The pressure at which the mean nearest-neighbour distance of Al2Cu3Rh3 (R-3m) reaches 2.5031 Å, within 0.0020 Å, is sought by calculations with PET-MAD-S 1.6 in UPET. Runs are possible only at the following settings: 0, 2, 4 and 8 GPa.

The initial calculation is performed at 0 GPa and yields 2.5188 Å. Because pressure usually brings the atoms closer together, and the value so far is too high, the search was moved to 4 GPa. A value of 2.5023 Å was found. The tolerance is met, and the search is concluded after two runs. Interpolated between the calculated points, the setting for exactly 2.5031 Å is about 3.81 GPa.